To find the share of In replaced by Sn that brings the mean nearest-neighbour distance of In (bcc) to 3.2979 Å, within a tolerance of 0.0004 Å, a sequence of PBE calculations was run with GPAW. In practice this question can only be addressed at 0, 25, 50 and 100 %, since these are the only settings at which runs are possible.

The search begins at 0 %, where the result is 3.2988 Å. A value that is too high at the very end of the range leaves only the settings on one side to be tried, and the search accordingly moved to 50 %, where the result was 3.2905 Å. Since the results at 0 % and 50 % bracket the target, 25 %, lying between them, is tried next and yields 3.2977 Å. The result is therefore close enough to the target, and the search concluded after three runs.